**Exercise: tuning the minimum direct gap of GaInS2 (P-6m2) through the biaxial strain in the (0001) plane**

Exercise: find the biaxial strain in the (0001) plane for which the minimum direct gap of GaInS2 (P-6m2) equals 0.77 eV to within 0.02 eV. We use PBE+D3(BJ), as implemented in GPAW. Runs are possible only at the settings 0, +0.75, +1.5 and +2.25 %.

Start with a run at 0 %. This gives 1.04 eV. The first setting lies at the end of the range. Its value is too high. So the search continues on the one side that is left, with +0.75 %. This gives 0.89 eV.

A linear estimate from the last two runs gives about +1.35 %. The nearest setting we can use is +1.5 %. There the value is 0.76 eV. That completes the search. The answer is +1.5 %, with a value of 0.76 eV, after three runs.